Finding a crystal of a chosen bulk modulus among crystals of space group R-3 that contain oxygen

Among 12 crystals of space group R-3 that contain oxygen, one with a bulk modulus of 151.61 GPa, within 4.00 GPa, is to be found. Candidates are calculated one at a time with PBE in VASP. Known mean nearest-neighbour distance of the candidates, from previous calculations:

| candidate | mean nearest-neighbour distance (Å) |
|---|---|
| Li6MoO6 | 1.924 |
| TaAg2SbO6 | 2.089 |
| La2AlBiO6 | 2.084 |
| KBiO3 | 2.251 |
| Li2NbVO6 | 1.924 |
| TaSn2BiO6 | 2.128 |
| Sc2SnPbO6 | 2.111 |
| Li2WGeO6 | 1.928 |
| CaSnBi2O6 | 2.182 |
| GaIn3O6 | 2.078 |
| Zr8O13 | 2.107 |
| CdSnO3 | 2.119 |

Earlier results for crystals of space group R-3 that contain oxygen show that those with a larger mean nearest-neighbour distance mostly have a lower bulk modulus. This was used to guide the choice.

First candidate: La2AlBiO6. Result: 119.45 GPa.

The value lies below the target. A smaller mean nearest-neighbour distance is therefore sought, and Li2WGeO6, at 1.928 Å, gives 161.63 GPa.

The value lies above the target. A larger mean nearest-neighbour distance is therefore sought, and GaIn3O6, at 2.078 Å, gives 122.79 GPa.

The search is closed with no result. The results and the guiding rule place the mean nearest-neighbour distance of the wanted crystal between 1.928 Å and 2.078 Å. None of the candidates not yet tried has a mean nearest-neighbour distance in that range. The closest was Li2WGeO6, with 161.63 GPa.